Finding the biaxial strain in the (11-20) plane that gives GaAlP2 (P3m1) a chosen mean nearest-neighbour distance

Calculations with LDA in CP2K 2026.2 are used to answer one question: at which biaxial strain in the (11-20) plane does GaAlP2 (P3m1) reach a mean nearest-neighbour distance of 2.3434 Å, within 0.0020 Å? Only a fixed set of settings can be run: -2.4, -1.2, 0, +1.2 and +2.4 %.

We start at −2.4 %. The result is 2.3107 Å. Here the result is too low. Since stretching a crystal usually moves its atoms apart, we can tell where to look rather than guess. The next run uses 0 %, and it yields 2.3428 Å. The result lies within the tolerance, so no further runs are needed.